Among 15 crystals that contain oxygen, we look for one with a mean nearest-neighbour distance of 1.756 Å, within 0.050 Å. The mean nearest-neighbour distance is calculated with r2SCAN+D3(BJ) in VASP for one candidate after another.

Each candidate's mean atomic mass is already available. The table below collects these values.

| candidate | mean atomic mass (u) |
|---|---|
| MgAlInO4 (R3m) | 32.9 |
| RbLaO2 (R-3m) | 64.1 |
| BaO (rock salt) | 76.7 |
| MnH4Cl2O2 (C2/m) | 18.0 |
| PbO2 (rutile) | 79.7 |
| NbCuSe2O7 (Cmcm) | 38.8 |
| Te2H3C4NO (P-1) | 30.6 |
| AsP2H5O10 (P-1) | 16.8 |
| Cu2GeSnO6 (Pmm2) | 41.4 |
| CaO (rock salt) | 28.0 |
| CuSe2O5 (C2/c) | 37.7 |
| CuBi2O4 (I4/mmm) | 77.9 |
| CO2 (rutile) | 14.7 |
| SnPbO2 (P2_1/m) | 89.5 |
| NaNbSe2O7 (Cmcm) | 35.1 |

We let earlier results for crystals that contain oxygen guide the choice. In those, a higher mean atomic mass mostly came with a larger mean nearest-neighbour distance. We begin with Te2H3C4NO, for which the calculation gives 1.368 Å. We fall short of the target, so the next candidate is Cu2GeSnO6, with a higher mean atomic mass of 41.4 u. Its result is 1.882 Å. A straight line through the last two results puts the target at a mean atomic mass of about 38.8 u. Among the crystals left, NbCuSe2O7 comes nearest, with 38.8 u, and it gives 1.800 Å. That is close enough to the target of 1.756 Å, so this crystal is our answer.